Which of 14 crystals of space group P-3m1 comes to a shear modulus of 118.15 GPa, within 5.00 GPa, is found by calculating the candidates one after another with PET-MAD-S 1.6 in UPET.

Previous calculations have established the volume per atom of every candidate. These values are collected in the following table.

| candidate | volume per atom (Å³) |
|---|---|
| Ta5NbC6 | 11.135 |
| Ga2Ag9Sn | 17.743 |
| Ta5MoC6 | 10.970 |
| Ca3LaSn2 | 30.565 |
| CdPb2Se3 | 27.192 |
| NaLiV2O4 | 8.773 |
| GeSn2S3 | 23.073 |
| Mg3Se2S | 19.564 |
| HfRu2N3 | 10.154 |
| Ca2PbF6 | 14.809 |
| Cd6Te5Se | 27.306 |
| LiSbTe2 | 28.359 |
| Na3ICl2 | 25.491 |
| Rb4NbGaF12 | 17.064 |

Among crystals of space group P-3m1, a larger volume per atom has mostly gone together with a lower shear modulus in earlier results, and the search makes use of this.

For Ca2PbF6, tried first, the shear modulus is 33.12 GPa. To bring the value up toward the target, we take NaLiV2O4, with a smaller volume per atom of 8.773 Å³. Its result is 116.85 GPa. The value now falls within the accepted range around the target, so this is the crystal the search was after.